Using PBEsol in VASP, I searched for the pressure that gives CuAuHg2Si2 (F222) a lattice parameter c of 9.4212 Å, within 0.0200 Å. I can give results for 0, 5, 10 and 15 GPa only, since these are the settings at which runs are possible.

My first run is at 0 GPa and yields 9.5593 Å. The last result was too high. Since pressure usually shortens the lattice parameters, the target lies toward 10 GPa, and that run gave 9.3277 Å. A linear estimate gives about 6.0 GPa. The nearest setting to that is 5 GPa, where the result is 9.4289 Å. This is within the tolerance, so I stopped after three runs.